We search for the biaxial strain in the (001) plane at which the mean nearest-neighbour distance of ZrNi (Cmcm) reaches 2.6436 Å within 0.0010 Å, computing each run with r2SCAN in VASP 6.6.1. We restrict the calculations to the settings -2.4, -1.6, -0.8 and 0 %, since the setup admits no others.

At 0 %, the first calculation yields 2.6379 Å. With the first setting at the edge of the range and its value too low, the search has only one direction to go. It proceeds to -1.6 %, which gives 2.6504 Å. The last two runs define a line that meets the target at roughly -0.73 %. We take the nearest setting, -0.8 %, and get 2.6437 Å. The value falls within the tolerance. We stop the search.

The table that follows gives the complete list of runs, ordered as we perform them.

\begin{tabular}{lr}
\hline
strain (\%) & mean nearest-neighbour distance (Å) \\
\hline
0 & 2.6379 \\
-1.6 & 2.6504 \\
-0.8 & 2.6437 \\
\hline
\end{tabular}